Among 12 crystals of four elements, the aim was to find one with a band gap of 4.9 eV, within 0.2 eV. Each candidate was calculated separately with HSE06+D3(BJ) in the unnamed plane-wave code. The atomic positions and cell shapes came from an earlier relaxation with PBE.

The table below gives the mean atomic mass of every candidate, which was known before the search.

```
candidate           mean atomic mass (u)
TaBi2PO8 (Cm)                       63.2
GaIn2As2N (P3m1)                    77.2
CaMg2HgO4 (R3m)                     44.2
La2MoN2O2 (P-6m2)                   62.0
AlIn4Sb3P2 (R3m)                    91.3
Al7Sb3As3P (P1)                     57.8
Cs4PtRhF12 (P-3m1)                  58.8
Y2TaPO8 (Cm)                        43.1
Li2TaNbO6 (R3)                      38.4
AlIn4Sb3N2 (R3m)                    88.0
Cs2LiYCl6 (Fm-3m)                   57.4
CsCuAuI3 (Ama2)                    129.0
```

Among crystals of four elements, a higher mean atomic mass had mostly come with a smaller band gap in earlier results, so this trend was followed when picking candidates. First, La2MoN2O2 was calculated, giving a band gap of 0.0 eV. The value was too low. The next candidate therefore had a lower mean atomic mass: Li2TaNbO6, with 38.4 u, which gave 5.0 eV. Since this was close enough to 4.9 eV, this crystal was the one looked for and the search ended after two runs.